At what share of S replaced by P does the maximum gap near the Fermi level of ZrHfSeS3 (sheet) reach 0.431 eV, within 0.020 eV? We answer this with calculations using LDA in GPAW 26.7.0 with local orbitals. Only the following settings are available for runs: 0, 5.56, 8.33 and 16.67 %.

Starting at 5.56 %, we find 0.484 eV. Too high, but a single point says nothing about the slope. We therefore run at 0 %, which gives 0.590 eV. If the value changes linearly, the target lies at about 8.3 %. So we take 8.33 %, the nearest setting, and find 0.433 eV. We have reached the target of 0.431 eV within the tolerance, which ends the search.